Matching a target electron affinity within films that contain oxygen

The task is to find, among 9 films that contain oxygen, one with an electron affinity of 2.740 eV ± 0.090 eV. The candidates are calculated one after another with BLYP in VASP 6.6.1. Structural relaxation preceded the calculations and was done with r2SCAN.

Earlier calculations give the following values of band gap for the candidates.

```
candidate	crystal structure	film	band gap (eV)
Nb2O5(010)	Pmmn	19.3 Å	1.26
TaRhO4(110)	I4_1md	9.5 Å	0.47
CdO(11-20)	wurtzite	7.3 Å	0.73
KClO3(010)	P2_1/m	5.6 Å	5.59
YNbO4(001)	P2/c	10.5 Å	3.53
Sc2HfGeO7(010)	Cm	8.8 Å	3.88
AgReO4(001)	I4_1/a	8.5 Å	1.95
MgZnO2(11-20)	R3m	4.8 Å	2.06
MgTaNbO6(100)	P-42_1m	9.5 Å	2.83
```

For films that contain oxygen, earlier results suggest that a larger band gap usually comes with a smaller electron affinity, so the choice follows that trend. The search begins with TaRhO4(110), and the result is 5.871 eV. A candidate with a larger band gap should bring the value down. The next one is Sc2HfGeO7(010), whose band gap is 3.88 eV, and it gives 2.701 eV. With a result this close to 2.740 eV, this crystal is the one looked for, and the search is complete.